Question for this entry: which of the 10 crystals that contain calcium reaches a Young's modulus of 31.5 GPa (within 4.0 GPa)? Each candidate gets its own SevenNet-l3i5 calculation in SevenNet 0.13.0. From earlier calculations I already have the formation energy of each candidate:

```
candidate   structure  formation energy (eV/atom)
CaLiAlCu        F-43m                       -0.08
Ca4Zr4S11O         P1                       -1.83
CaZn2SnO4        C2/m                       -1.53
Ca5Te4O        I4/mmm                       -1.72
Ca3ZnO4         Pm-3m                       -2.49
Ca2MgZn3O6         R3                       -2.07
Ca2TaBiO6      P2_1/c                       -2.46
CaZrO3           P4mm                       -3.13
Na3CaLuSe4      P-43m                       -1.25
Ca3In2         P4/mbm                       -0.40
```

For crystals that contain calcium, earlier results suggest that when the formation energy is higher, the Young's modulus is mostly lower. That guides my next pick.

I started with Ca4Zr4S11O and got 79.3 GPa.

To bring the value down I chose Na3CaLuSe4, whose formation energy of -1.25 eV/atom is higher. Its result is 30.1 GPa.

Close enough to 31.5 GPa. This is the one.